Calculations with PBE in FLEUR are used to find the strain along [0001] under uniaxial stress at which the minimum direct gap of PbTiO3 (R3m) equals 2.273 eV to within 0.010 eV. All structures were first relaxed with PBEsol and then used as input. Only -2, -1, 0, +1 and +2 % are available as settings for the runs.

A first run at +1 % gives a value of 2.332 eV.

Since the value is too high and one run does not show the trend, the next run is at 0 %. Result: 2.268 eV. The search ends here, since the result is close enough to the target. Total: two runs.